Among 11 crystals of two elements, the search is for a crystal with a quasiparticle mass enhancement of 1.040, allowing 0.010. Each candidate's quasiparticle mass enhancement is computed in turn with PBEsol+DMFT in w2dynamics 1.1.5 on the bands of Quantum ESPRESSO 7.5. The crystal structures used here had previously been relaxed with r2SCAN. The DMFT results are for the paramagnetic state at 600 K.

The table below lists the candidates together with their maximum lasting d-shell moment, as obtained in earlier calculations.

```
candidate  structure  max. lasting moment of a d shell (μB)
CrB             Cmcm                                   0.22
Nb3Au           Cmmm                                   0.09
Ta3Ru         P4/mmm                                   0.06
TiSi       NiAs type                                   0.12
Ta3Mo2        I4/mmm                                   0.09
NbS          WC type                                   0.11
TiTe         WC type                                   0.13
RhMo3          Pm-3n                                   0.15
V2O3            R-3c                                   1.63
VCu3          P4/mmm                                   0.48
TiB2          P6/mmm                                   0.06
```

The choice of candidates is guided by a trend seen in earlier results for crystals of two elements, in which a larger maximum lasting d-shell moment is mostly accompanied by a larger quasiparticle mass enhancement.

1. The first calculation, for Nb3Au, yields 1.102.
2. Since the value is too high, the next candidate should have a smaller maximum lasting d-shell moment. Ta3Ru, with 0.06 μB, gives 1.039.

That matches the target of 1.040, so this crystal is the one being looked for.